The task is to find, among 13 crystals of space group Cmcm, a crystal whose Debye temperature is 231.40 K within 20.00 K. The calculations use PET-OMAD-S in UPET 0.3.1. They are done one candidate at a time.

Earlier calculations give the mean nearest-neighbour distance of each candidate. The table lists these values.

| candidate | mean nearest-neighbour distance (Å) |
|---|---|
| Sc3AlGaN5 | 2.1285 |
| HfSi2 | 2.5547 |
| TiNb2N3 | 2.1545 |
| Mg2Cd | 3.0335 |
| TiAl2 | 2.7168 |
| BaGe2Sn | 2.9093 |
| CaSi | 2.7407 |
| ZrPt | 2.7502 |
| Hf3AlC | 2.3786 |
| Zr2HfN3 | 2.2450 |
| YGe | 2.7964 |
| TiSi2 | 2.4864 |
| Zr2HfAlN | 2.3662 |

The trend holds within crystals of space group Cmcm. Earlier results link a larger mean nearest-neighbour distance to a lower Debye temperature in most cases. So the mean nearest-neighbour distance guides the choice.

Starting with Zr2HfN3, we obtain 563.37 K. We are above the target. We pick a crystal with a larger mean nearest-neighbour distance. That is CaSi, with 2.7407 Å, and it gives 471.66 K. Too high. The next choice is Mg2Cd, whose mean nearest-neighbour distance is larger, at 3.0335 Å. Its result is 243.96 K. This is the crystal we were looking for. Its result matches the target, 231.40 K.